To find a crystal with a band gap of 0.969 eV (within 0.100 eV) among 12 crystals that contain zinc, I ran HSE06@PBE calculations in GPAW, one candidate after another. I should mention that the crystal structures were relaxed beforehand with PBE, not with the method used here.

The table below lists each candidate together with its mean atomic mass, known beforehand.

| candidate | structure | mean atomic mass (u) |
|---|---|---|
| Zn3Hg3Pb2S8 | P3m1 | 91.80 |
| Mg3ZnTe4 | P-43m | 81.09 |
| Zn4SiGeSn2O12 | R3 | 39.58 |
| CaZn3Cd2O6 | P3m1 | 46.42 |
| Zn3CdO4 | P3m1 | 46.57 |
| Zn2Cd2TeSe3 | Pmm2 | 90.01 |
| Mg3Zn2CdSe6 | P3m1 | 65.83 |
| Mg2Zn3SnSe3S3 | P31m | 58.05 |
| ZnGaTlO4 | R3m | 57.64 |
| ZnCdHg2SeS3 | Pmm2 | 94.27 |
| Mg3Zn5O8 | C2 | 32.99 |
| ZnF2 | fluorite | 34.46 |

For crystals that contain zinc, previous results suggest that where the mean atomic mass is higher, the band gap is mostly smaller. I let that guide the search.

1. The first candidate was Zn3CdO4, with a band gap of 1.676 eV.
2. Since the result is above the target, I picked Mg2Zn3SnSe3S3, whose mean atomic mass is higher, at 58.05 u. It came out at 1.426 eV.
3. A linear estimate based on the last two runs points to a mean atomic mass of about 79.04 u, so I took Mg3ZnTe4, whose mean atomic mass of 81.09 u is the nearest remaining. It gave 2.565 eV.
4. The result for Mg3ZnTe4 moved away from the target, against the rule of thumb, so the mean atomic mass is clearly not all that counts. With the result too high, I turned to ZnCdHg2SeS3, which has a higher mean atomic mass (94.27 u), and obtained 0.992 eV.

This crystal fits the target, so no further candidates needed checking.